This entry looks for a maximum zone-centre phonon frequency without LO shift of 457.92 cm⁻¹, to within 20.00 cm⁻¹, among 9 crystals that contain copper, calculating one candidate at a time with r2SCAN+rVV10 in the unnamed plane-wave code.

The table below collects the volume per atom of each candidate, known from previous calculations.

| candidate | structure | volume per atom (Å³) |
|---|---|---|
| ScAlCu2O4 | P-3m1 | 11.21 |
| InCuO2 | P6_3/mmc | 13.54 |
| Cu2ReCl6 | R-3 | 21.18 |
| NiCu2Bi | Heusler | 14.87 |
| Ga2CuS4 | P-3m1 | 19.55 |
| Cu3AgO2 | R-3m | 13.87 |
| AlNiCu2 | Heusler | 11.58 |
| NiCu2Pb | Heusler | 14.22 |
| AlGaCu2O4 | P-3m1 | 10.30 |

For crystals that contain copper, past results show a larger volume per atom usually together with a lower maximum zone-centre phonon frequency without LO shift. Candidates are picked accordingly.

Cu2ReCl6 is calculated first and gives 344.00 cm⁻¹. The result lies below the target, so the search moves to a smaller volume per atom. Ga2CuS4, at 19.55 Å³, gives 444.70 cm⁻¹. Close enough to 457.92 cm⁻¹. This crystal is the one, found after two runs.